At what strain along [001] under uniaxial stress does InNi2Sb (Pmn2_1) reach a density of states near the Fermi level of 0.480 states/eV per atom, within 0.005 states/eV per atom? I worked it out with PBEsol calculations in VASP 6.6.1. Keep in mind that I can only compute at -4.5, -3, -1.5 and 0 %.

At 0 % the first calculation gives 0.387 states/eV per atom. A run at one limit of the range gave a value that is too low. The search can only move inward from there. Next comes -1.5 %, with a result of 0.417 states/eV per atom.

The straight line through the last two results hits the target around -4.7 %. The closest setting is -4.5 %, and that gives 0.483 states/eV per atom. That meets the target within the tolerance, after three runs.